This section searches 14 crystals of the WC type for a density of 8.63 g/cm³, with a tolerance of 0.20 g/cm³. Each candidate is calculated in turn with PBE using VASP 6.6.1. The table below lists each candidate together with its mean atomic mass, which is known beforehand.

| candidate | mean atomic mass (u) |
|---|---|
| TiNi | 53.28 |
| SiSe | 53.53 |
| GaMo | 82.84 |
| InSb | 118.29 |
| YN | 51.46 |
| NdO | 80.12 |
| BTe | 69.20 |
| WGe | 128.24 |
| VCd | 81.68 |
| SrRe | 136.92 |
| NbH | 46.96 |
| AlNi | 42.84 |
| CuSi | 45.82 |
| GdN | 85.63 |

Earlier results for crystals of the WC type show that those with a higher mean atomic mass mostly have a higher density. This guides the choice of candidates.

The first candidate is NbH, with a density of 7.45 g/cm³.

Because the result is too low, BTe is calculated next. Its mean atomic mass of 69.20 u is higher, and it yields 6.78 g/cm³.

The value for BTe departs from the expected trend and moves away from the target. This shows that the mean atomic mass is not the sole influence. The search continues. To raise the value, the next candidate is GdN, with a higher mean atomic mass of 85.63 u. Its result is 9.20 g/cm³.

A straight line through the previous two results reaches the target at a mean atomic mass of about 81.76 u. Calculating VCd, the closest remaining candidate at 81.68 u, gives 7.89 g/cm³.

This result is too low, so the next candidate has a higher mean atomic mass: GaMo, with 82.84 u. It gives 8.77 g/cm³.

The crystal therefore meets the requirement, and no further candidate is examined.